# A prescribed mean nearest-neighbour distance for SiGe (zinc blende) and the share of Si replaced by Pb required to reach it

The aim is to find the share of Si replaced by Pb that brings the mean nearest-neighbour distance of SiGe (zinc blende) to 2.747 Å, within 0.020 Å. This is done by a sequence of calculations with PET-OMAD-S in UPET. The settings open to calculation are restricted to 0, 25, 50, 75 and 100 %.

A first calculation is made at 75 %, giving 2.554 Å. This falls short of the target, but one run alone does not reveal how the value responds to the setting. A second run at 25 % gives 2.455 Å. This step proved to be in the wrong direction. The next calculation, on the opposite side at 100 %, gives 2.738 Å. Since this falls within the tolerance, the search is complete, three runs having been made.

The complete set of runs discussed above is given in the table that follows, arranged in the order of execution.

| share replaced (%) | mean nearest-neighbour distance (Å) |
|---|---|
| 75 | 2.554 |
| 25 | 2.455 |
| 100 | 2.738 |